Screening crystals that contain molybdenum for a wanted Fermi velocity

Task: find which of 13 crystals that contain molybdenum has a Fermi velocity of 2.64 ×10⁵ m/s within 0.20 ×10⁵ m/s, calculating the Fermi velocity with AM05 in SIESTA 5.4.2 for one candidate at a time.

The table gives the known mean atomic mass for every candidate.

| candidate | mean atomic mass (u) |
|---|---|
| NbMoN2 (P-6m2) | 54.22 |
| Al2Mo (I4/mmm) | 49.97 |
| AgMo (P4/mmm) | 101.91 |
| VMoH (Cm) | 49.30 |
| TaMo2 (Fmmm) | 124.28 |
| MoGe2 (I4/mmm) | 80.40 |
| TaMoC2 (P4/mmm) | 75.23 |
| CrMoN2 (P4/mmm) | 43.99 |
| TaMoN2 (P-6m2) | 76.23 |
| NiMo3 (P2/m) | 86.64 |
| TiMoN2 (P-6m2) | 42.96 |
| Al2Mo (antifluorite) | 49.97 |
| NbMoN2 (P-3m1) | 54.22 |

For crystals that contain molybdenum, earlier results link a higher mean atomic mass mostly to a higher Fermi velocity. The next candidate is picked accordingly.

First: TaMoN2, giving 3.62 ×10⁵ m/s.

Too high, hence NbMoN2 (P-6m2), with mean atomic mass 54.22 u, which is lower. It gives 4.12 ×10⁵ m/s.

NbMoN2 (P-6m2) contradicts the rule of thumb, moving away from the target. The mean atomic mass is not all that counts, and the search goes on. To come down, the search turns to a lower mean atomic mass: CrMoN2 (mean atomic mass 43.99 u) yields 3.81 ×10⁵ m/s.

Above the target, so a lower mean atomic mass is needed: TiMoN2, at 42.96 u, gives 2.73 ×10⁵ m/s.

This matches 2.64 ×10⁵ m/s within the tolerance, so this crystal is the one looked for.